Finding the pressure that gives ZnHgS2 (R3m) a chosen lattice parameter c

For ZnHgS2 (R3m), we look for the pressure at which the lattice parameter c comes to 19.520 Å, within 0.010 Å. Each run is a calculation with PET-MAD-S 1.6+D3(BJ) in UPET 0.3.1. Calculations are available only at the following settings: 0, 2, 4 and 6 GPa.

At 6 GPa, the first calculation gives 19.451 Å.
The value so far is too low. Since pressure usually shortens the lattice parameters, the next setting should lie on the side this indicates, so we try 2 GPa. It gives 19.621 Å.
From a straight line through the two most recent results, the target lies at about 4.4 GPa. So the next run is at 4 GPa, the nearest available setting. It gives 19.526 Å.
With this, the target of 19.520 Å is met within the tolerance, and the search is complete.

To summarize, the table that follows gives each run in turn, in the order in which they were made.

```
pressure (GPa)   c (Å)
6               19.451
2               19.621
4               19.526
```